Here the task was to find, among 13 crystals that contain aluminium, a crystal with a band gap of 1.87 eV (tolerance 0.20 eV). We worked through them one by one with r2SCAN calculations in VASP. Before any of this, the crystal structures had been relaxed with LDA.

We already had the mean atomic mass for each candidate, as the table below shows.

```
candidate,structure,mean atomic mass (u)
Al2In8SbAs3P6,Pm,75.2
LuAl2BiO6,P4/mmm,53.4
Al2InBAs4,Pm,59.9
Al2Ga3As2P3,R3m,50.6
La2AlFeO6,Fm-3m,45.7
Al2GaInS6,R3,43.1
AlNi2Sb,Pmn2_1,66.5
La2ScAlO6,R-3,44.6
Y6ScAlN8,C2/m,44.8
AlCuPt2,P4/mmm,120.2
AlGa3As2N2,Cmm2,51.8
Al3As2P,I-4m2,43.6
Al2GaN3,P6_3mc,27.6
```

Among crystals that contain aluminium, earlier results showed a higher mean atomic mass mostly going with a smaller band gap, and that guided which candidate we picked.

The first candidate was La2AlFeO6, and its band gap came out as 0.00 eV. With the result below the target, we chose Al2GaN3, which had a lower mean atomic mass at 27.6 u, and got 3.90 eV. From the last two results, a straight line gave about 37.0 u as the mean atomic mass to aim for. Among the remaining crystals Al2GaInS6 was closest, at 43.1 u, and it gave 2.33 eV. A straight line through the last two results put the target at a mean atomic mass of about 47.6 u. Of the crystals left, Y6ScAlN8 came nearest, with 44.8 u, and it gave 0.56 eV. The value was too low. Next came Al3As2P, a crystal with a lower mean atomic mass (43.6 u), and it gave 1.77 eV. That result met the target, and we were done after five runs.